**Identification of a crystal with a target surface energy among films with (010) faces that contain chlorine**

Among 12 films with (010) faces that contain chlorine, the one with a surface energy of 0.12 J/m², within 0.01 J/m², was sought. The surface energy was calculated for one candidate at a time at the PBEsol level with GPAW 26.7.0.

Values of the mean nearest-neighbour distance are available from earlier calculations for all candidates and are collected in the following table.

```
candidate       crystal structure    film  mean nearest-neighbour distance (Å)
CaCl2(010)                   Pnnm   9.6 Å                                2.672
KNa2Cl3(010)                 Immm  14.8 Å                                2.832
AgBi2S3Cl(010)             P2_1/m   4.0 Å                                2.467
RbK2Cl3(010)                 Immm   6.4 Å                                3.114
Li4BrCl3(010)                C2/m   9.1 Å                                2.455
Na2CdCl4(010)                Pbam   5.9 Å                                2.598
Bi4PClO4(010)                C2/m   5.7 Å                                2.313
BaPCl(010)                     Cc   4.7 Å                                2.530
BaCl2(010)                   Pnma   7.0 Å                                2.990
RbK5Cl6(010)                 C2/m  20.0 Å                                3.080
BaCSNCl(010)               P2_1/m   6.9 Å                                1.962
TlBiCl4(010)                 Cmmm  20.2 Å                                2.767
```

Among films with (010) faces that contain chlorine, a larger mean nearest-neighbour distance has been found in earlier results to go mostly with a lower surface energy, and the selection was guided accordingly.

The search was started with AgBi2S3Cl(010), giving 0.28 J/m². This result is too high, so a crystal with a larger mean nearest-neighbour distance was chosen next: KNa2Cl3(010), whose mean nearest-neighbour distance is 2.832 Å. It gave 0.12 J/m². With this value, the crystal sought was found, and no further candidates were examined.